We look for the share of Ge replaced by Si that brings the longitudinal speed of sound of GeO2 (rutile) to 9.484 km/s within 0.200 km/s, using PET-OMAD-S in UPET. Only 0, 25, 50, 75 and 100 % are available as settings for the runs.

We start at 25 % and obtain 8.585 km/s. The result lies below the target. To find the direction, we run at 0 %, which yields 8.061 km/s. A straight line through the last two runs reaches the target at about 68 %. The nearest available setting, 75 %, gives 10.376 km/s. A linear estimate puts the target at about 46 %. The closest available setting is 50 %, which yields 9.373 km/s. The result meets the target 9.484 km/s within the tolerance, and we stop here after four runs.